This memo reports a search among 14 crystals of four elements for one with an effective hole mass of 0.282 mₑ, to within 0.030 mₑ. Candidates are calculated one after another with PBE using Quantum ESPRESSO 7.5.

From earlier calculations, the minimum direct gap of each candidate is:

\begin{tabular}{lrr}
\hline
candidate & structure & minimum direct gap (eV) \\
\hline
BaCu2PI & I4mm & 0.66 \\
Ca2MgZn2O5 & R3m & 1.49 \\
Ti2NiPtSn2 & R3m & 0.99 \\
MgPb2SeS2 & Immm & 1.38 \\
Mg3Zn2CdTe6 & P3m1 & 1.06 \\
Y2ScAlO6 & P-6m2 & 3.14 \\
HfTiPb2O6 & R3m & 2.82 \\
ZrTi5N4O6 & Cm & 1.72 \\
BaTi3Pb2O9 & Cmmm & 1.87 \\
ZnCdC2S6 & R-3 & 1.21 \\
AlGa4InN6 & P3m1 & 0.80 \\
Zn2CdSe2S & Cm & 0.94 \\
MgZn3Cd3O7 & Cm & 0.34 \\
YAl2InO6 & R32 & 2.23 \\
\hline
\end{tabular}

For crystals of four elements, earlier results link a larger minimum direct gap to a larger effective hole mass in most cases. The choice of candidates follows that trend.

Starting with Ti2NiPtSn2 gives an effective hole mass of 0.916 mₑ.

Too high. Moving to a smaller minimum direct gap, the next candidate is MgZn3Cd3O7 (0.34 eV), which gives 0.276 mₑ.

Target of 0.282 mₑ met. This crystal is the one the search was after.